Which of these 9 crystals with the zinc-blende structure has a band gap of 1.1 eV, within 0.1 eV? I calculated the band gap one candidate at a time with WC in FLEUR MaX-R8.1. These runs start from structures that LDA had already relaxed. The mean atomic mass is already known for each candidate:

```
candidate,mean atomic mass (u)
BP,21
ZnSe,72
SiGe,50
InAs,95
InP,73
InN,64
InSb,118
CdSe,96
AlP,29
```

The choice leans on earlier results for crystals with the zinc-blende structure, where a higher mean atomic mass has mostly meant a smaller band gap.

1. I started with InAs, which gives a band gap of 0.0 eV.
2. That's too low, so next is a crystal with a lower mean atomic mass: BP, at 21 u. It gives 1.1 eV.

BP meets the target of 1.1 eV with 1.1 eV, after two runs.